## Tuning the film height of V2SeS3 (single layer) through the biaxial strain in its plane

We seek the biaxial strain in its plane at which V2SeS3 (single layer) attains a film height of 3.09 Å, within 0.01 Å, using SevenNet-l3i5 calculations in SevenNet. Calculations are, however, available only at 0, +1, +2 and +4 %, so the answer must be drawn from these settings alone.

The first run, at 0 %, gives 3.11 Å. +2 % is taken next, because the first run, made at the outermost setting, returned a value that was too high and so left only one direction open. The value at +2 % is 3.07 Å. A straight line through the last two runs reaches the target at about +1.0 %. The nearest available setting is +1 %, which gives 3.09 Å. With the target met to within the tolerance, nothing further is required.